To locate the strain along [010] under uniaxial stress at which Si5Ge3 (Amm2) attains a band gap of 0.53 eV within 0.01 eV, we performed r2SCAN calculations in GPAW at several settings. Only the settings -2.4, -1.6, -0.8 and 0 % are admissible in the runs, which means that the search proceeds over these values alone.

A first calculation at 0 % gives a value of 0.69 eV. The extreme setting used in the first run produced a value that was too high, which leaves only one side of the range open. The run with -1.6 % follows and gives 0.53 eV. The result therefore agrees with the target of 0.53 eV within the tolerance, and no further runs are needed.